Picking one of the crystals of three elements by its maximum zone-centre phonon frequency without LO shift

Out of 8 crystals of three elements, we wanted the one whose maximum zone-centre phonon frequency without LO shift is 623.33 cm⁻¹, give or take 20.00 cm⁻¹. Each candidate was calculated in turn with PET-OMAD-S, using UPET 0.3.1.

Previous calculations provide the bulk modulus of all candidates, as follows:

| candidate | structure | bulk modulus (GPa) |
|---|---|---|
| Ti2NbN2 | R3m | 219 |
| BiAsO4 | I4_1/a | 132 |
| Si2SnC3 | Cmc2_1 | 184 |
| V3WSi2 | Fmm2 | 206 |
| CsLuS2 | R-3m | 41 |
| Ag6AsP | P4/mmm | 110 |
| Ta3SiGe2 | P-3m1 | 156 |
| Ta4MoC5 | C2/m | 301 |

Earlier results for crystals of three elements show that those with a higher bulk modulus mostly have a higher maximum zone-centre phonon frequency without LO shift. That gives a sensible way to choose which candidate to try.

The search begins with Ta3SiGe2. Its maximum zone-centre phonon frequency without LO shift is 404.47 cm⁻¹.

Too low, so the next choice is a crystal whose bulk modulus is higher. That is Ti2NbN2, at 219 GPa, and it comes out at 592.88 cm⁻¹.

Since the value falls short, the next candidate is Ta4MoC5, whose bulk modulus of 301 GPa is higher. The result is 702.07 cm⁻¹.

So the search ends here with no hit. It is worth seeing how that conclusion is reached. The results and the guiding rule together say the wanted crystal should have a bulk modulus between 219 GPa and 301 GPa, and when I checked the candidates we had not run yet, none of them fell between those values. The closest result was Ti2NbN2's, at 592.88 cm⁻¹.